We want to know the share of Se replaced by S for which the density of SrSe (rock salt) comes to 3.751 g/cm³ within 0.050 g/cm³. Calculations with PBEsol, carried out in GPAW, will tell us. Only 0, 50, 75 and 100 % are available as settings for the runs, and any answer must be chosen from among them.

Our first run is at 0 %, and it comes out at 4.640 g/cm³.

Since the first run already sat at an end of the range and came out too high, the search can only move the other way. 75 % gives 3.970 g/cm³.

The linear estimate based on the last two runs is about 100 %. Since 100 % is the nearest setting we have, we run there and find 3.725 g/cm³.

This lies within the tolerance of the target, so the search ends here.

For reference, all of these runs are collected in the following table in the order they were made.

```
share replaced (%)  density (g/cm³)
0                             4.640
75                            3.970
100                           3.725
```